## Locating the biaxial strain in the (110) plane at which SrF2 (fluorite) reached the desired minimum direct gap

We sought the biaxial strain in the (110) plane at which SrF2 (fluorite) had a minimum direct gap of 6.958 eV, within 0.005 eV, and answered the question with PBEsol in VASP. Only the settings -0.5, 0, +0.5 and +1 % were open to calculation.

The first run, at 0 %, gave 6.947 eV. As the result lay below the target and the direction was not yet known, a second run was made at +0.5 %. This gave 6.907 eV.

Going the other way, to -0.5 %, gave 6.960 eV, since the last step had led away from the target. It fell within the tolerance, so the search stopped at this point. Interpolating between the runs, exactly 6.958 eV would have been reached at about -0.423 %.